Finding the share of Mg replaced by Ge at which Mg3ZnO4 (Cmmm) reaches a target volume per atom

At what share of Mg replaced by Ge does Mg3ZnO4 (Cmmm) reach a volume per atom of 9.891 Å³, within 0.200 Å³? Calculations with MACE-MPA-0 in MACE can answer that, as follows. Of all the settings one might want, only 0, 33.3, 66.7 and 100 % can actually be computed.

Starting at 33.3 %, the calculation gives 10.873 Å³. Since the result is too high and a single run cannot tell the direction, I checked 0 % as well. The result there is 9.759 Å³. That falls within the tolerance around the target, which ends the search.